Among 12 elemental crystals, one with a Debye temperature of 428 K to within 20 K is sought. Candidates are calculated one after another, using rSCAN in VASP 6.6.1.

The volume per atom of each candidate is known from earlier calculations and is listed below.

| candidate | structure | volume per atom (Å³) |
|---|---|---|
| Rh | fcc | 13.739 |
| Ge | diamond | 22.999 |
| Ru | fcc | 13.577 |
| Re | fcc | 14.737 |
| Ir | fcc | 14.304 |
| Au | fcc | 17.542 |
| Mo | bcc | 15.623 |
| C | diamond | 5.619 |
| Pd | fcc | 14.904 |
| Sn | diamond | 35.484 |
| W | bcc | 15.722 |
| Si | diamond | 20.069 |

The selection relies on a trend seen in earlier results for elemental crystals: a larger volume per atom mostly accompanies a lower Debye temperature. For the first candidate, Au, the Debye temperature comes out as 138 K. The result is too low. The next candidate therefore has a smaller volume per atom: Rh, at 13.739 Å³, which gives 500 K. A straight line through the last two results places the target at a volume per atom of about 14.495 Å³. Of the remaining candidates, Ir comes closest, at 14.304 Å³, and gives 441 K. This meets the target within the tolerance, and the crystal sought is thus identified.